We look for the biaxial strain in the (001) plane that brings the volume per atom of CdSiGeSnO7 (P1) to 13.05 Å³, with a tolerance of 0.02 Å³, using PBE calculations in VASP 6.6.1. The set of available settings is limited to -2, -1, 0, +1 and +2 %.

At 0 %, the first calculation gives 12.93 Å³.

The current value is too low, and stretching a crystal usually gives it more volume. This points towards +2 %, where the result is 13.16 Å³.

A linear estimate from the last two runs puts the target at about +1.0 %. The nearest setting we can use is +1 %, giving 13.05 Å³.

This is within the tolerance, so the search stops here.

For reference, all of the runs are collected in the following table in the order they were made.

```json
[
  {"strain (%)": 0, "volume per atom (Å³)": 12.93},
  {"strain (%)": 2, "volume per atom (Å³)": 13.16},
  {"strain (%)": 1, "volume per atom (Å³)": 13.05}
]
```